We look for a crystal with a formation energy of -0.2023 eV/atom, within 0.0200 eV/atom. There are 11 crystals of space group P6_3/mmc that contain germanium to choose from. Each candidate is calculated on its own, with LDA in the unnamed plane-wave code. Here is the mean nearest-neighbour distance for each candidate, taken from earlier calculations.

| candidate | mean nearest-neighbour distance (Å) |
|---|---|
| GeO2 | 1.7065 |
| MnRuGe | 2.4545 |
| MnNiGe | 2.3714 |
| Ru3Ge | 2.6084 |
| Mo3Ge | 2.6829 |
| Mn3Ge | 2.4481 |
| MnCoGe | 2.3544 |
| Cr3Ge | 2.4344 |
| BaGe | 3.1625 |
| Os3Ge | 2.6245 |
| MnPtGe | 2.5244 |

Among crystals of space group P6_3/mmc that contain germanium, the formation energy is mostly higher where the mean nearest-neighbour distance is larger. This is known from earlier results. We choose candidates with it in mind.

The first candidate is Cr3Ge. The calculation gives 0.0166 eV/atom.

The value is above the target. So the next crystal should have a smaller mean nearest-neighbour distance. MnCoGe has 2.3544 Å, and it gives -0.1969 eV/atom.

This value is close enough to -0.2023 eV/atom. We have found our crystal.